**Reaching a wanted minimum optical phonon frequency in ZrS2 (single layer) by adjusting the biaxial strain in its plane**

The question for ZrS2 (single layer) is this: at which biaxial strain in its plane does its minimum optical phonon frequency come to 145.8 cm⁻¹, within 0.6 cm⁻¹? Calculations with PBE in GPAW will tell us. Here the choice is limited: a run can be performed at -2, -1, 0, +1 and +2 %, and at no other setting.

We begin at +1 %, where the calculation yields 142.6 cm⁻¹.

That lies below the target. With only one run we do not yet know which way to move, so we add a run at −1 %, which yields 148.2 cm⁻¹.

The straight line through the two most recent runs crosses the target at about −0.1 %. Taking the closest available setting, 0 %, we find 146.0 cm⁻¹.

The result therefore lies close enough to the target of 145.8 cm⁻¹, and we stop after three runs.